The question here is at which biaxial strain in the (001) plane the volume per atom of AlGa2In2N5 (Imm2) reaches 12.73 Å³, within 0.02 Å³. I answered it with PBEsol calculations in VASP 6.6.1. The calculations can only be done at -1, 0, +1 and +2 %.

At -1 %, the first run gives 12.56 Å³. So far the result is too low. Since stretching a crystal usually gives it more volume, the next setting should be 0 %. The run with 0 % gives 12.66 Å³.

Following a straight line through the last two points, the target lies near +0.7 %. The next run is therefore at +1 %. It gives 12.77 Å³. Between 0 % and +1 % there is no further setting. The target of 12.73 Å³ lies between their two results. Still, both are outside the tolerance. Of the two, +1 % comes closest with 12.77 Å³. A linear estimate gives about +0.6 % for the target.